To find at which biaxial strain in the (0001) plane the volume per atom of Co3Pt2 (P-3m1) comes to 12.699 Å³, within 0.020 Å³, we ran calculations with EAM in LAMMPS 22 Jul 2025. Calculations can be run only at the following settings: -1.5, -0.75, 0, +0.75 and +1.5 %.

Starting at +0.75 %, the calculation gives 12.998 Å³. With the result too high, the choice of the next setting follows from the fact that stretching a crystal usually gives it more volume. Running -0.75 % gives 12.807 Å³.

Drawing a straight line through the last two results gives about -1.60 % for the target. The closest setting that can be run is -1.5 %. It gives 12.710 Å³. This meets the tolerance, and no further runs are needed.

The table below lists every run described above, in the order in which they were carried out.

```
strain (%)  volume per atom (Å³)
0.75                      12.998
-0.75                     12.807
-1.5                      12.710
```